I want to know at what biaxial strain in the (010) plane the mean nearest-neighbour distance of NaLiIr2O4 (P2/m) comes to 2.163 Å, within 0.002 Å, and I determine this from PBE calculations run in Quantum ESPRESSO 7.5. For this check, calculations are possible at -2.4, -1.2, 0, +1.2 and +2.4 % only, and I cannot add intermediate settings.

The first run, at -1.2 %, gives 2.141 Å.

The value so far is too low. Since stretching a crystal usually moves its atoms apart, I moved to 0 %, which gave 2.157 Å.

Closer, but still short of the target. Going further, to +2.4 %, gives 2.169 Å.

The straight line through the last two results meets the target at about +1.2 %. At +1.2 %, the closest setting, the result is 2.163 Å.

That is within tolerance, so I stopped there.